Which of 14 crystals of three elements has a mean nearest-neighbour distance of 1.9814 Å, within 0.0300 Å? The mean nearest-neighbour distance is calculated for one candidate at a time, with PET-OMAD-S in UPET. The table lists the mean atomic mass of all candidates, known beforehand.

\begin{tabular}{lrr}
\hline
candidate & structure & mean atomic mass (u) \\
\hline
Si3GeC2 & Imm2 & 30 \\
Co3NiSi8 & R-3m & 38 \\
GaAlAs2 & Cc & 62 \\
AgBS2 & I-42d & 46 \\
YAl2N3 & Immm & 31 \\
Ca4Se3S & Pm-3m & 54 \\
Mg4Te3Se & P-43m & 70 \\
ZnCu2Pd & Heusler & 75 \\
ZnSiP2 & I-42d & 39 \\
NaLi5Sb2 & P3m1 & 38 \\
Nb3ZnNi & I4mm & 81 \\
NaZn2Al2 & I4/mmm & 42 \\
Mg2SiO4 & Imma & 20 \\
YIn4N5 & I4/m & 62 \\
\hline
\end{tabular}

Known trend for crystals of three elements: mean atomic mass and mean nearest-neighbour distance mostly rise together. The choice of candidates follows this.

First: YAl2N3. Result: 2.0669 Å. Too high. So the next pick has a lower mean atomic mass. Si3GeC2, with 30 u, gives 1.9835 Å. This crystal fits. The search is complete after two runs.